Question: at which biaxial strain in the (001) plane does the mean nearest-neighbour distance of V6PtSi (Pm-3) reach 2.4110 Å, within 0.0020 Å? Calculations with PET-OMat-S in UPET 0.3.1 answer it. Runs are possible only at -2.25, -1.5, -0.75 and 0 %.

At -2.25 %, the first result is 2.3850 Å. Because stretching a crystal usually moves its atoms apart, a value that is too low calls for a step toward -0.75 %. That run yields 2.4099 Å. That is within the tolerance. The search ends after two runs.